# A prescribed estimated Vickers hardness for AlGa5As3P3 (Pm) and the share of P replaced by N required to reach it

The share of P replaced by N at which the estimated Vickers hardness of AlGa5As3P3 (Pm) attains 7.0 GPa, to within 0.1 GPa, is to be determined. For this purpose, calculations are carried out with PET-MAD-S 1.6 using UPET. The settings open to calculation are restricted to 0, 33.3, 66.7 and 100 %.

A value of 7.8 GPa results from the first run, at 66.7 %. The result lies above the target, and one run does not indicate the direction of change. A second run is therefore made at 100 %, giving 8.6 GPa.

A straight line drawn through the last two points meets the target at about 33 %. The next run is carried out at the nearest available setting, 33.3 %, with the result 7.0 GPa. With this result the target of 7.0 GPa is reached within the tolerance, and the search is ended.